Which of the crystals of space group R-3m has the wanted maximum zone-centre phonon frequency without LO shift?

Using SevenNet with SevenNet-l3i5, candidates from 10 crystals of space group R-3m are calculated one by one until the maximum zone-centre phonon frequency without LO shift matches 670 cm⁻¹ within 20 cm⁻¹. Each candidate's mean atomic mass is given below. It does not need to be calculated:

```
candidate	mean atomic mass (u)
GaCu2Ag4Si	82.0
MgGeN2	31.2
Gd2PSe	106.1
LaTaSe2O2	85.0
Ti4AlN5	28.8
CsBiF4	69.6
NaTaAs2	88.4
RbBiF4	61.7
KBiF4	54.0
Ta2Al3Co	83.6
```

Among crystals of space group R-3m, earlier results show that a higher mean atomic mass mostly goes with a lower maximum zone-centre phonon frequency without LO shift. We use this to choose the next candidate.

First, NaTaAs2 is calculated, giving 213 cm⁻¹. With the value below the target, Ti4AlN5 is chosen for its lower mean atomic mass of 28.8 u. It yields 657 cm⁻¹. Here the search ends, since this is the crystal we wanted.